At which strain along [110] under uniaxial stress does AlNi (CsCl type) attain a uniaxial stress of 2.37 GPa, within 0.50 GPa? PBEsol calculations in VASP address this. The accessible settings are limited to -2, -1, +1 and +2 %.

Initially, at −2 %, the value is −5.04 GPa. Physical reasoning sets the next step: more stretching needs more tensile stress. As the value is too low, the search continues at +1 % and obtains 2.62 GPa. This lies within the tolerance of the target, so the search ends after two runs.